To find a crystal with a Young's modulus of 154.5 GPa, within 8.0 GPa, candidates from a set of 13 crystals that contain scandium are calculated one by one. The calculations use LDA in GPAW 26.7.0. Listed below is the mean nearest-neighbour distance for each candidate, known from calculations carried out earlier.

| candidate | structure | mean nearest-neighbour distance (Å) |
|---|---|---|
| Y3ScPt4Sb4 | P-43m | 2.752 |
| Sc2Se3 | P-3m1 | 2.606 |
| ScPt | CsCl type | 2.797 |
| Sc2SeO2 | I-4m2 | 2.120 |
| ScNiSb | half-Heusler | 2.581 |
| Sc6InSnB2 | Fm-3m | 2.470 |
| ScB2 | P6/mmm | 2.021 |
| ScRhSe | half-Heusler | 2.582 |
| Sc3Ag2Ir | P-3m1 | 2.798 |
| CuScO2 | R-3m | 1.872 |
| LaScAlBiO6 | R3 | 2.010 |
| ScAlO3 | R32 | 1.939 |
| ScAlCu2 | Heusler | 2.624 |

Among crystals that contain scandium, earlier results suggest that the Young's modulus mostly falls as the mean nearest-neighbour distance rises. The search uses this to choose the next candidate. First, ScNiSb is calculated. Its Young's modulus is 194.3 GPa. Too high, so the next choice is Y3ScPt4Sb4, whose mean nearest-neighbour distance is larger (2.752 Å). The result is 147.6 GPa. The search stops here, since this crystal is the one that was looked for.